The question is which strain along [001] under uniaxial stress brings the transverse strain of TaAgW3 (Cm) to 0.6 %, within 0.1 %. Calculations with PBEsol in VASP answer it. The set of possible settings is limited to -2, -1, +1 and +2 %.

First setting: +1 %. Result: -0.3 %. The value so far is too low. It is known that a crystal that is stretched in one direction usually shrinks across it. This points to -1 %. The run there gave 0.3 %.

Fitting a straight line to the last two points puts the target at about -2.0 %. The run at -2 %, the nearest option, gives 0.6 %. This matches the target within the tolerance. The search ends here.